Which of 9 crystals of space group I4/mmm has a shear modulus of 27.81 GPa, within 6.00 GPa? The shear modulus is calculated with PET-MAD-S 1.6 in UPET, one candidate at a time.

Known from earlier calculations, the mean nearest-neighbour distance of each candidate is given in the following table.

| candidate | mean nearest-neighbour distance (Å) |
|---|---|
| HfTi2C3 | 2.161 |
| Rb2CdI2Cl2 | 2.978 |
| ZrHf3N4 | 2.262 |
| V3Pd2 | 2.576 |
| In3Au8Pd4Bi | 2.837 |
| Ta4CN2 | 2.171 |
| Ti2Nb2C3N | 2.184 |
| Hf4RuN5 | 2.194 |
| Cu5Ag3 | 2.673 |

The choice is guided by earlier results for crystals of space group I4/mmm, where a lower shear modulus is mostly found together with a larger mean nearest-neighbour distance.

Starting with Ta4CN2, the result is 107.88 GPa. With the value above the target, V3Pd2 is chosen for its larger mean nearest-neighbour distance of 2.576 Å. It yields 54.10 GPa. From a linear estimate based on the last two results, the target lies near a mean nearest-neighbour distance of 2.774 Å. We take In3Au8Pd4Bi (2.837 Å) and get 18.39 GPa. Taking a straight line through the last two points, the target falls at a mean nearest-neighbour distance of about 2.768 Å. Nearest among the rest is Cu5Ag3 at 2.673 Å, giving 45.69 GPa. No untried candidate has a mean nearest-neighbour distance between 2.673 Å and 2.837 Å, which is where the results so far and the search rule place the wanted crystal. With that, the search is over after four runs. The nearest value came from In3Au8Pd4Bi: 18.39 GPa.